The question is this. At which pressure does the minimum direct gap of Sc2Sn2O7 (Fd-3m) reach 3.405 eV, within 0.010 eV? Calculations with MS2 in VASP will answer it. The geometries were not relaxed with the same method. They had been relaxed with PBEsol in advance. The choice of setting is limited. A run can be made at 0, 3, 6 and 12 GPa only.

We begin at 0 GPa. The result is 3.180 eV. The value from the first run is too low. That run used the outermost setting, so nothing lies further in that direction. We therefore turn to 6 GPa, and obtain 3.303 eV.

On a linear estimate, the target lies at about 11.0 GPa. The nearest setting we can use is 12 GPa. There the value is 3.404 eV. The target of 3.405 eV is thus met. The search required three runs.